### Target density among crystals of three elements

A density of 6.78 g/cm³, within 0.30 g/cm³, is looked for among 11 crystals of three elements. Candidates are calculated singly with PBE in VASP. Already available for all candidates is the mean atomic mass, as listed below.

| candidate | mean atomic mass (u) |
|---|---|
| Hf3NbC4 (R-3m) | 84.6 |
| CrFeS2 (P-3m1) | 43.0 |
| SiSnSe4 (P2) | 77.1 |
| AgReO4 (I4_1/a) | 59.7 |
| CdNi3N (Pm-3m) | 60.5 |
| ZrHf2O6 (Immm) | 60.5 |
| VMnP2 (P-3m1) | 42.0 |
| Hf3TiN4 (I4/mmm) | 79.9 |
| LiNiO2 (R-3m) | 24.4 |
| TaCu2Ru (P4/mmm) | 102.3 |
| Ag3I2Br (P-3m1) | 109.6 |

Earlier results for crystals of three elements show that those with a higher mean atomic mass mostly have a higher density. This was used to guide the choice of candidates. First, CdNi3N is tried, giving 8.73 g/cm³. The result is above the target. CrFeS2, whose mean atomic mass is lower (43.0 u), is calculated next, and 4.84 g/cm³ is obtained. Following a straight line through the last two results, a mean atomic mass of about 51.7 u should fit. AgReO4, with 59.7 u, is the nearest remaining and gives 6.62 g/cm³. With this, the sought crystal is found, and no further candidates were calculated.